Task: find the pressure at which KI (rock salt) has a minimum direct gap of 4.0 eV (tolerance 0.1 eV). Calculations are run with PBEsol in FLEUR. Prior to these calculations, all structures had been relaxed with r2SCAN. No settings other than 0, 1.5, 3 and 4.5 GPa can be run.

The search begins at 4.5 GPa, which gives 4.3 eV. 3 GPa was chosen next, because the first run, made at one end of the range, had given a value that was too high and left settings on only one side. It gave 4.2 eV. By a straight line through the two latest results, the target lies at about 0.0 GPa. The run at 0 GPa, nearest to it, gives 3.8 eV. A straight line through the last two runs reaches the target at about 1.5 GPa. The nearest available setting, 1.5 GPa, gives 4.0 eV. This is within the tolerance, and the search ends.